The task is to find the pressure that brings the band gap of Li2S (antifluorite) to 3.34 eV, within 0.01 eV, using PBE+D2 in ABINIT. The runs available to us cover 0, 1.5, 3 and 6 GPa, and nothing in between.

First we try 0 GPa, which gives 3.39 eV. Look at where we started: an end of the range, and the value was already too high. Only one direction is left, so we go to 1.5 GPa, which gives 3.37 eV.

From a linear estimate based on the last two runs, the target should be near 3.8 GPa, so the next run is at 3 GPa, the nearest available, giving 3.35 eV. Close enough to 3.34 eV, and the search ends after three runs.

Putting it all together, this table has each run in sequence, first to last.

| pressure (GPa) | band gap (eV) |
|---|---|
| 0 | 3.39 |
| 1.5 | 3.37 |
| 3 | 3.35 |